Which pressure gives SiO2 (I-42d) the wanted minimum direct gap

Question: which pressure brings the minimum direct gap of SiO2 (I-42d) to 6.5 eV, within 0.1 eV? Method: PBE in VASP 6.6.1. Runs are available only at 0, 2.5, 5 and 7.5 GPa.

Starting at 0 GPa gives a value of 5.7 eV. The search began at the end of the range. That first value was too low. So the remaining settings all lie on one side. Next comes 5 GPa, which gives 6.3 eV.

The next setting comes from a straight line through the last two runs, which gives about 6.7 GPa. The nearest available choice is 7.5 GPa. The run there gives 6.5 eV. The result meets the target within the tolerance. No further runs are needed.

The table below lists every run in chronological order.

| pressure (GPa) | minimum direct gap (eV) |
|---|---|
| 0 | 5.7 |
| 5 | 6.3 |
| 7.5 | 6.5 |